The aim was to find the biaxial strain in the (0001) plane at which the density of MgZn (P6_3/mmc) reached 4.352 g/cm³, within 0.009 g/cm³. Calculations with PBEsol in VASP were used. Runs were possible only at -2, -1, 0, +1 and +2 %.

Run 1 was made at -1 % and gave 4.304 g/cm³. It is known that stretching a crystal usually lowers its density. Because the current value was too low, -2 % was chosen next. It gave 4.354 g/cm³. The run at -2 % gave 4.354 g/cm³, which met the target of 4.352 g/cm³. In total, two runs were made.